Objective: find the pressure at which the lattice parameter c of SrTi2PbO6 (P4/mmm) reaches 7.7824 Å within 0.0040 Å. Each run is an r2SCAN calculation in VASP. Runs are available only at the following settings: 0, 2, 4 and 6 GPa.

At 0 GPa, the calculated value is 7.8578 Å. As pressure usually shortens the lattice parameters, a value that is too high indicates on which side to continue. The next run uses 4 GPa and yields 7.8052 Å. A straight line through the last two runs reaches the target at about 5.7 GPa. The nearest available setting is 6 GPa, which gives 7.7802 Å. This value lies within the tolerance around the target of 7.7824 Å, so the search stops here.